## CdHg3SeS3 (Amm2): the share of Hg replaced by Mg that gives a chosen density

Calculations with PET-OMat-S+D3(BJ) in UPET 0.3.1 are used to find the share of Hg replaced by Mg that brings the density of CdHg3SeS3 (Amm2) to 3.2 g/cm³, within 0.2 g/cm³. Calculations can be done at 0, 33.3, 66.7 and 100 % and at no other setting.

A first calculation at 66.7 % yields 4.5 g/cm³. This is too high, and one run does not show which way to go, so a second run is made at 33.3 %. It gives 5.8 g/cm³. Since the last step moved away from the target, the next run is at 100 %, on the opposite side, and yields 3.1 g/cm³. The result lies close enough to 3.2 g/cm³, so the search stops after three runs. Interpolation between the runs places an exact value of 3.2 g/cm³ at about 97.6 %.